Finding the pressure that gives GeO2 (rutile) the wanted minimum direct gap

For GeO2 (rutile), I look for the pressure that brings the minimum direct gap to 3.568 eV, with a tolerance of 0.020 eV. Each run is an HSE06@PBE calculation in GPAW. The geometries were fixed in advance by a relaxation with PBEsol, and these calculations used them as they were. For this question, I am limited to 0, 1.5, 3 and 6 GPa.

At 0 GPa the calculation gives 3.406 eV.

My first run used a setting at the end of the range, and its value came out too low. Only settings on one side remain, so I try 1.5 GPa next, which gives 3.491 eV.

If I draw a straight line through the last two results, it meets the target near 2.9 GPa. I run the closest available setting, 3 GPa, and obtain 3.575 eV.

The result is close enough to the target, so I end the search after three runs.

Here, in the order in which I made them, are all the runs discussed so far.

```json
[
  {"pressure (GPa)": 0, "minimum direct gap (eV)": 3.406},
  {"pressure (GPa)": 1.5, "minimum direct gap (eV)": 3.491},
  {"pressure (GPa)": 3, "minimum direct gap (eV)": 3.575}
]
```